We want to find the thickness of a film with (001) faces that brings the mean nearest-neighbour distance of LaSb (rock salt) to 3.226 Å, give or take 0.001 Å, using PBE in VASP. Runs can be done at 6.5, 9.8, 13.1 and 16.4 Å, but not at any setting in between or beyond.

A first calculation at 6.5 Å yields 3.209 Å. The first run used the setting at one end of the range, and its value came out too low. That leaves only settings on one side, so the next run uses 13.1 Å. It gives 3.231 Å. Since the results at 6.5 Å and 13.1 Å bracket the target, we try 9.8 Å, which lies between them, and get 3.226 Å. That meets the target of 3.226 Å. The search is complete after three runs.

The following table gathers the runs above, listed in the sequence in which they were performed.

```
thickness (Å)  mean nearest-neighbour distance (Å)
6.5                                          3.209
13.1                                         3.231
9.8                                          3.226
```